Calculations with SevenNet-0 in SevenNet locate the biaxial strain in the (100) plane at which the volume per atom of Fe2Co3Ni (Cm) comes to 11.080 Å³, accepting a deviation of 0.010 Å³. We compute this quantity only at 0, +0.75, +1.5 and +2.25 %.

The search begins at 0 %, which yields 10.903 Å³.

The value so far is too low. Since stretching a crystal usually gives it more volume, the next run uses +0.75 %, which gives 10.990 Å³.

From a linear estimate, the target lies at about +1.53 %. The nearest setting we can use is +1.5 %, and it yields 11.081 Å³.

With this value inside the tolerance around the target of 11.080 Å³, the search concludes.